## Which strain along [010] under uniaxial stress brings Rb3NaH4 (Pmmm) to the wanted volume per atom

I searched for the strain along [010] under uniaxial stress at which the volume per atom of Rb3NaH4 (Pmmm) is 23.51 Å³, give or take 0.02 Å³, using CHGNet 0.3.0 in the chgnet package. The setup allows runs at -1, -0.5, 0, +0.5 and +1 %, but not at any other setting.

First I tried -0.5 % and got 23.44 Å³. With the current value too low, and given that stretching a crystal usually gives it more volume, the sensible next step was +0.5 %. It produced 23.59 Å³. A linear estimate from the last two runs gives about -0.03 %. Running at 0 %, the nearest setting available, gave 23.51 Å³. This lands close enough to the target of 23.51 Å³, and the search ended after three runs.

Below is a table of all the runs described above, in the order I made them.

| strain (%) | volume per atom (Å³) |
|---|---|
| -0.5 | 23.44 |
| 0.5 | 23.59 |
| 0 | 23.51 |